Calculations with vdW-DF-cx in VASP 6.6.1 are used to find, among 10 crystals that contain cadmium, one with a band gap of 2.3 eV within 0.1 eV. Each calculation treats a single candidate. The structures used here are those obtained earlier by relaxation with r2SCAN. Known values of the mean atomic mass for the candidates are as follows.

| candidate | mean atomic mass (u) |
|---|---|
| Cd3SnTe2S2 (P4/mmm) | 96.91 |
| TlCd2AgSe4 (I-42m) | 106.62 |
| GaCd2AgSe4 (I-42m) | 89.79 |
| CdHgSeS (Ima2) | 106.01 |
| Cd6TeS5 (C2) | 80.20 |
| AlCd2AgSe4 (I-42m) | 84.44 |
| Cd4TeSe3 (Cm) | 101.77 |
| Cd2SeS (P3m1) | 83.96 |
| Y2CdS4 (spinel) | 59.78 |
| CdCN2 (R-3m) | 38.11 |

Within crystals that contain cadmium, those with a higher mean atomic mass have in earlier results mostly shown a smaller band gap. The next candidate is chosen with this in mind.

Starting with Cd3SnTe2S2, one obtains 0.0 eV. Since the value is too low, the search moves to a lower mean atomic mass and takes Y2CdS4 (59.78 u), which yields 1.1 eV. Being below the target, the result points to a crystal with a lower mean atomic mass. For CdCN2, with 38.11 u, the calculation gives 2.3 eV. This is the crystal that was looked for, and the search stops here.